We calculate the maximum zone-centre phonon frequency without LO shift of 11 crystals of space group I4/mmm one after another, with LDA in CP2K 2026.2, until one lands within 20.0 cm⁻¹ of 245.8 cm⁻¹. From earlier calculations, the candidates have the following volumes per atom:

```
candidate  volume per atom (Å³)
Zr2N2O                     17.2
Zn2Sn3O5                   14.9
Al3In                      18.1
Y2InN3                     13.5
Pb3SeS2                    25.3
Sc2InN3                    11.4
SnPb2SeS2                  24.8
VCo2Si2                    11.7
VAl3                       13.9
ZrCo2Si2                   12.8
LaCd4                      24.2
```

Earlier results on crystals of space group I4/mmm guide the selection. Where the volume per atom is larger, the maximum zone-centre phonon frequency without LO shift is mostly lower.

1. The search begins with Zr2N2O, whose maximum zone-centre phonon frequency without LO shift is 778.5 cm⁻¹.
2. The value is too high. Next comes Pb3SeS2, with a larger volume per atom of 25.3 Å³, and it gives 189.9 cm⁻¹.
3. The result falls short of the target. We move to a smaller volume per atom and pick LaCd4 (24.2 Å³), which gives 181.4 cm⁻¹.
4. Against the rule of thumb, LaCd4 lands further from the target. The volume per atom is clearly not the only factor. Since the value is too low, we choose Al3In, whose volume per atom is smaller at 18.1 Å³. Its result is 250.2 cm⁻¹.

This is the crystal sought. The search takes four runs in all.